**Which strain along [001] under uniaxial stress brings TaNi3 (Pmmn) to the target volume per atom?**

The aim is to find the strain along [001] under uniaxial stress at which TaNi3 (Pmmn) reaches a volume per atom of 12.12 Å³, to within 0.01 Å³. We use PET-OMat-S calculations, run in UPET. Calculations are only available at the following settings: -3.6, -2.4, -1.2 and 0 %.

The starting point is 0 %, with a result of 12.28 Å³. With the value too high at this point, the physics helps: stretching a crystal usually gives it more volume. Following that, the next setting is -2.4 %, which gave 12.17 Å³.

From a straight line through the two latest points, the target should lie near -3.5 %. At -3.6 %, the nearest available setting, we get 12.12 Å³. That falls within the tolerance, which finishes the search after three runs.